## Co7Ni (Pmm2): setting the density by biaxial strain in the (001) plane

Calculations in VASP 6.6.1 with r2SCAN are used here. They should find the biaxial strain in the (001) plane at which Co7Ni (Pmm2) reaches a density of 9.382 g/cm³, within 0.010 g/cm³. For this search, the available settings are -1.5, -0.75, 0, +0.75 and +1.5 %. Values in between cannot be calculated.

The first run, at 0 %, gives 9.225 g/cm³.

Here the result is too low. It is known that stretching a crystal usually lowers its density. Following this, we try -1.5 %. It yields 9.376 g/cm³. It meets the tolerance. In total the search took two runs.